The task is to find which of 10 crystals of space group P-4m2 has a bulk modulus of 55 GPa, within 1 GPa. For this, the bulk modulus of one candidate after another is calculated with r2SCAN, using VASP. Earlier calculations have provided the volume per atom of all candidates. They are collected in the following table.

| candidate | volume per atom (Å³) |
|---|---|
| InCuSe2 | 24.59 |
| Al3CuAs2S2 | 20.51 |
| AlInP2 | 22.91 |
| Al3CuAs2Se2 | 22.23 |
| GaInP2 | 22.87 |
| CdSnAs2 | 28.36 |
| InBAs2 | 20.34 |
| GaBAs2 | 17.97 |
| Al3CuAs2Te2 | 25.03 |
| Al2GaInP4 | 21.63 |

In earlier results for crystals of space group P-4m2, crystals with a larger volume per atom mostly showed a lower bulk modulus. Candidates are therefore picked with this trend in mind.

A value of 82 GPa is obtained for Al3CuAs2S2, the first candidate.

This result is too high, so a crystal with a larger volume per atom is chosen next: CdSnAs2, whose volume per atom is 28.36 Å³. It gives 56 GPa.

With this crystal the target is reached, so no further candidates need to be calculated.